The pressure is varied until the volume per atom of Si3Ge3PbC (R3m) equals 19.439 Å³ to within 0.060 Å³. Each run is a calculation with r2SCAN in VASP. The set of admissible settings is restricted to 0, 1.5, 3 and 6 GPa.

The search begins at 0 GPa, where the result is 20.058 Å³. With the value too high, the relation that pressure lowers the volume per atom determines the side on which to continue. The run at 1.5 GPa returns 19.712 Å³. A straight line through the last two runs reaches the target at about 2.7 GPa. The nearest available setting is 3 GPa, which gives 19.406 Å³. The result matches the target within the tolerance, and the workflow stops after three runs.